Finding the share of Se replaced by Cl that gives ZnCdSe2 (P3m1) the maximum gap near the Fermi level we want

I searched for the share of Se replaced by Cl at which the maximum gap near the Fermi level of ZnCdSe2 (P3m1) is 0.59 eV, give or take 0.02 eV, using PBEsol in GPAW 26.7.0. The setup allows runs at 0, 5.56, 12.5 and 25 %, but not at any other setting.

The first run, at 25 %, gave 0.22 eV. After the first result came back too low at an end of the range, the search could only go one way. 12.5 % was next in line and returned 0.50 eV. From a linear estimate through the last two runs, the target should be at about 8.5 %. At 5.56 %, the nearest available setting, the result was 0.60 eV. This lands close enough to the target of 0.59 eV, and the search ended after three runs.